We search 10 crystals that contain phosphorus for one with a band gap of 1.89 eV, give or take 0.07 eV, running r2SCAN in VASP 6.6.1 for one candidate at a time. The structures come from an earlier relaxation with PBEsol, a different method from the one used here. For guidance we list the known mean atomic mass of each candidate:

| candidate | mean atomic mass (u) |
|---|---|
| B3Sb2P (I-4m2) | 51 |
| Ga6As5P (P3m1) | 69 |
| Bi4PBrO4 (C2/m) | 101 |
| LuFePO (P4/nmm) | 69 |
| MgSiP2 (Pna2_1) | 29 |
| AlGa4AsP4 (R3m) | 50 |
| AlGa2In2P5 (R3m) | 55 |
| In4SbAs2P (R3m) | 95 |
| Al2GaP3 (P3m1) | 36 |
| Al5GaP3N3 (Cm) | 28 |

The choice follows a trend from earlier results: in crystals that contain phosphorus, the mean atomic mass and band gap mostly move in opposite directions, so a higher mean atomic mass points to a smaller band gap.

MgSiP2 goes first, with a band gap of 2.13 eV. Too high. We pick Al2GaP3 with a higher mean atomic mass of 36 u and obtain 1.87 eV. That settles it. This crystal is the one sought, found after two runs.